**The strain along [010] under uniaxial stress that gives Sc4AlInN6 (C2/m) a chosen transverse strain**

Calculations with PBEsol, run in VASP 6.6.1, were used to find the strain along [010] under uniaxial stress that brings the transverse strain of Sc4AlInN6 (C2/m) to 0.199 %, allowing a deviation of 0.020 %. For this question the available runs cover -1, -0.5, +0.5 and +1 % only.

The search begins at +1 %, where the result is -0.206 %. So far the result is too low. It is known that a crystal that is stretched in one direction usually shrinks across it, so -0.5 % is the natural next step, and it gives 0.105 %. A linear estimate from the last two results puts the target near -0.95 %, so the next run is at -1 %, the closest setting available, and gives 0.211 %. The result lies within the allowed deviation from the target, so the search ends after three runs.